# Searching crystals that contain indium for a wanted minimum direct gap

Among 11 crystals that contain indium, I searched for one with a minimum direct gap of 1.17 eV, to within 0.04 eV, calculating candidates one by one with revPBE in GPAW. The crystal structures were relaxed beforehand with PBE, not with the method used here. The mean atomic mass is already known for every candidate and is listed below.

```
candidate	mean atomic mass (u)
NaInCl4 (R-3m)	46.6
Sc2InN3 (C2/m)	41.1
AlGaInP3 (P3m1)	50.7
InAlN2 (I4_1/amd)	42.5
ScInCu2O4 (P-3m1)	43.9
Sc2Al2InN5 (C2/m)	32.9
GaInCu2O4 (P-3m1)	47.0
AlInCu2O4 (P-3m1)	41.6
AlGa2InP4 (Cm)	50.6
AlInAsP (R3m)	61.9
YAlIn2N4 (Cm)	50.2
```

The choice is guided by earlier results for crystals that contain indium, where a higher mean atomic mass has mostly come with a smaller minimum direct gap.

The first candidate is YAlIn2N4, and its minimum direct gap comes out as 1.01 eV. To bring the value up I go to a lower mean atomic mass: GaInCu2O4 at 47.0 u gives 0.83 eV. The rule of thumb fails for GaInCu2O4: the result moved away from the target. Clearly the mean atomic mass is not all that matters. I keep searching. To bring the value up I go to a lower mean atomic mass: AlInCu2O4 at 41.6 u gives 1.20 eV. The result is close enough to 1.17 eV, which makes this the crystal I was after.